The goal is a crystal with a shear modulus of 76.5 GPa, within 4.0 GPa. The candidates are 12 crystals that contain carbon. We compute them one after another with PET-OMAD-S in UPET. Earlier calculations give the formation energy of each candidate, as listed below.

```
candidate          formation energy (eV/atom)
Zr3MoC4 (C2/m)                         -0.726
TaNb3C4 (P-6m2)                        -0.432
HfWMoC3 (P3m1)                         -0.283
HfTa2Nb2C5 (Cm)                        -0.755
Sr2AgCBr (P4/mmm)                      -0.429
Hf6TaWC8 (I4/mmm)                      -0.848
Hf3W3C2N4 (P321)                       -0.862
Hf2CN (P4/mmm)                         -1.551
HfInC2 (P2/m)                           0.356
YMg2SbC (P4/mmm)                       -0.433
Ti2NbCN2 (Amm2)                        -1.456
Hf2TaNbC4 (Imm2)                       -0.870
```

The choice of candidates follows a trend in earlier results for crystals that contain carbon. There, a higher formation energy mostly comes with a lower shear modulus.

The search begins with Sr2AgCBr. Its shear modulus is 23.9 GPa. This falls short of the target. The next candidate has a lower formation energy. We choose Hf2TaNbC4, with -0.870 eV/atom, which yields 163.6 GPa. A straight line through the last two results puts the target at a formation energy of about -0.595 eV/atom. Among the remaining candidates, Zr3MoC4 comes nearest, at -0.726 eV/atom. It gives 152.3 GPa. Since the value is above the target, we try TaNb3C4, with a higher formation energy of -0.432 eV/atom. This gives 77.1 GPa. This crystal is therefore the one sought, and the search ends.